**Matching a wanted shear modulus among crystals that contain tin**

The task is to find, among 13 crystals that contain tin, a crystal whose shear modulus is 45 GPa to within 2 GPa. Each candidate is calculated in turn with MACE-MPA-0+D3(BJ), using MACE.

Before starting, we gather the mean nearest-neighbour distance of each candidate from earlier calculations in the following table.

```
candidate           structure  mean nearest-neighbour distance (Å)
ZrPdSn           half-Heusler                                2.737
MgSn3O4                  P4mm                                2.141
Cs2SnI6                 Fm-3m                                3.178
MgSn5O6                  P4mm                                2.175
ZrSn3Se8                P-3m1                                2.711
Sn4TeSeS6                 R3m                                2.617
Na4TiZn2SnSe6S2            Cm                                2.504
Si2Ge3SnN8                 Pm                                1.798
SiSn4Se10               P-3m1                                2.672
Ge3SnO7                    C2                                1.828
CdSn5O6                    Cm                                2.206
TiSi8SnC10                 Pm                                1.900
CdSnO3                    R32                                2.121
```

The choice of candidates is guided by earlier results for crystals that contain tin, in which a larger mean nearest-neighbour distance mostly comes with a lower shear modulus.

Our first choice is Cs2SnI6. Its shear modulus is 5 GPa. Because the value is below the target, we look for a smaller mean nearest-neighbour distance and take SiSn4Se10 (2.672 Å). Its result is 16 GPa. The result lies below the target. Following the rule of thumb, we pick a crystal whose mean nearest-neighbour distance is smaller, namely CdSn5O6 (2.206 Å), and obtain 17 GPa. Since we are below the target, the next candidate should have a smaller mean nearest-neighbour distance. We choose Ge3SnO7, whose mean nearest-neighbour distance is 1.828 Å, and get 46 GPa. This crystal is therefore the one we were looking for, and the search ends here.